### A wanted minimum direct gap among crystals that contain magnesium

The search covers 12 crystals that contain magnesium. Goal: a minimum direct gap of 3.312 eV, within 0.200 eV. Each candidate is run separately with r2SCAN+D3(BJ) in VASP 6.6.1. Geometries were taken from PBE relaxations done before these calculations. The mean atomic mass is already known for every candidate:

```
candidate,structure,mean atomic mass (u)
MgZn4S5,R3m,44.6
MgSiO3,Pnma,20.1
Mg2Cd2HgTe5,P3m1,111.2
Mg6HgTe7,R3m,88.5
MgGeO3,C2/m,29.0
MgSiO3,P2_1/c,20.1
MgSiO3,C2/m,20.1
MgSnO3,C2/m,38.2
MgZn3Cd2O6,Cm,45.1
MgGeO3,C2/c,29.0
Mg2Cd2HgSe5,P3m1,86.9
Mg2Cd3HgTe6,Cm,112.7
```

Among crystals that contain magnesium, those with a higher mean atomic mass mostly have a smaller minimum direct gap, according to earlier results. The choice follows that. First up: Mg2Cd3HgTe6. Result: 1.216 eV. Too low. A crystal with a lower mean atomic mass comes next: Mg2Cd2HgSe5, at 86.9 u. It gives 0.598 eV. The rule of thumb fails for Mg2Cd2HgSe5, whose result drifted from the target. More than mean atomic mass is at work. To bring the value up, the next candidate has a lower mean atomic mass: MgSnO3 (38.2 u). It returns 2.682 eV. Below target, so MgGeO3 (C2/m) is chosen for its lower mean atomic mass of 29.0 u. It yields 3.385 eV. The search ends here, after four runs. This crystal is the one sought.